Screening of crystals that contain arsenic by band gap

This section describes a search among 11 crystals that contain arsenic for a band gap of 0.5 eV, with a tolerance of 0.1 eV. Calculations are performed with HSE06+D3(BJ) in VASP, one candidate at a time. The geometries are those obtained from an earlier relaxation with r2SCAN+D3(BJ).

Before the search, the mean atomic mass of each candidate is already available, as shown in the following table.

```
candidate    structure  mean atomic mass (u)
As2S3           P2_1/c                 49.20
Na2La2AsCl5     I4/mmm                 57.60
Sb4As2Te3Se         Cm                109.87
InBAsN            Amm2                 53.64
As2Se3            Pnma                 77.35
Sb2AsTe2          C2/m                114.73
As4S3             R-3m                 56.55
AsS          NiAs type                 53.49
As2Te3            Pnma                106.53
AlBAsN            Amm2                 31.68
As2S3             Pnma                 49.20
```

For crystals that contain arsenic, it is known from earlier results that a higher mean atomic mass is mostly accompanied by a smaller band gap. This trend is used to select the next candidate.

The first candidate is InBAsN, for which a band gap of 1.9 eV is obtained. The last result exceeds the target. A candidate with a higher mean atomic mass is therefore calculated: As2Te3 (106.53 u), which yields 0.5 eV. This is within the tolerance around the target of 0.5 eV, so this crystal is the one sought. The search is ended after two runs.